### Finding the pressure at which WMoO6 (P4/mmm) has the desired density

Calculations with PBE, run in SIESTA, are used to find the pressure that gives WMoO6 (P4/mmm) a density of 5.872 g/cm³ within 0.020 g/cm³. Runs may be made at 0, 5, 10 and 15 GPa. No other settings are possible.

The initial run at 0 GPa gives a value of 5.545 g/cm³. The value obtained is too low. Physically, pressure raises the density. The search accordingly proceeds to 5 GPa, with a result of 5.666 g/cm³. Drawing a straight line through the last two results places the target at about 13.5 GPa. The run is made at 15 GPa, the nearest setting, and gives 5.880 g/cm³. The target is 5.872 g/cm³, and this result falls within the tolerance. The search ends after three runs.